Out of 11 films with (010) faces, we look for a crystal whose minimum direct gap comes to 1.03 eV, allowing 0.10 eV. Its minimum direct gap is computed candidate by candidate with PBE in VASP.

The table below lists, for each candidate, the mean nearest-neighbour distance obtained in earlier calculations.

```
candidate	crystal structure	film	mean nearest-neighbour distance (Å)
Zn2SnO4(010)	Pbam	4.9 Å	1.948
HfTiO4(010)	P2_1/m	3.6 Å	1.875
Sc4InN5(010)	Immm	4.6 Å	2.173
Cd3HgSe2S2(010)	Cm	6.5 Å	2.554
Mg2CdHgTe4(010)	Cm	7.0 Å	2.789
CuSbS2(010)	Pnma	7.7 Å	2.305
MgBe3O4(010)	Cm	4.3 Å	1.608
TiO2(010)	Pbca	4.6 Å	1.831
BaSeS(010)	Cc	9.9 Å	2.561
ScAlN2(010)	Cm	5.1 Å	1.895
Ga3SbP2(010)	Imm2	12.2 Å	2.426
```

Among films with (010) faces, a larger mean nearest-neighbour distance has mostly gone together with a smaller minimum direct gap in earlier results, and the search uses this to decide which candidate to try. We start with Zn2SnO4(010), for which the calculation gives 1.63 eV. Being above the target, the result points toward a larger mean nearest-neighbour distance, so we calculate Sc4InN5(010) (2.173 Å) and find 1.07 eV. This crystal is therefore the one the search was looking for.